What share of S replaced by Se gives CdZnS2 (P-4m2) the wanted band gap

For CdZnS2 (P-4m2) I look for the share of S replaced by Se that brings the band gap to 0.82 eV, give or take 0.03 eV, using PBE in GPAW 26.7.0 with local orbitals. I can only run the calculations at 0, 25, 50, 75 and 100 %.

I start at 25 %, which gives 1.14 eV.

Too high. With a single run I cannot tell the direction, so I make a second run at 75 %, which gives 0.82 eV. The result matches the target of 0.82 eV closely enough, so I end the search.